Control of the volume per atom of Y2Sc2AlN5 (R3m) by way of the pressure

This search looks for the pressure at which the volume per atom of Y2Sc2AlN5 (R3m) equals 10.965 Å³, with a tolerance of 0.050 Å³. The calculations are done with PBEsol in CP2K. Only the settings 0, 5, 10, 15 and 20 GPa can be computed.

A first calculation at 0 GPa yields 11.931 Å³. It is established that pressure lowers the volume per atom. With the value so far too high, the search continues at 5 GPa. The result is 11.640 Å³. A straight line through the last two runs reaches the target at about 16.6 GPa. The nearest available setting is 15 GPa, which gives 11.149 Å³. By a linear estimate from the two most recent runs, the target lies at about 18.7 GPa. At 20 GPa, the nearest available setting, the result is 10.937 Å³. With the target at 10.965 Å³, the result falls within the tolerance. The search therefore stops.